For TaNbN2 (P2/m), the pressure is sought at which the mean nearest-neighbour distance comes to 2.1328 Å within 0.0010 Å. The runs use PET-OMAD-S in UPET. Calculations are available only at the following settings: 0, 3, 6 and 12 GPa.

The search begins at 0 GPa, with a result of 2.1551 Å. The value so far is too high. Since pressure usually brings the atoms closer together, the next run uses 3 GPa, which gives 2.1497 Å.

A straight line through the two latest runs gives about 12.4 GPa. Rounded to the nearest setting, 12 GPa, the run yields 2.1335 Å. The target of 2.1328 Å is thus met within the tolerance, and the search stops here.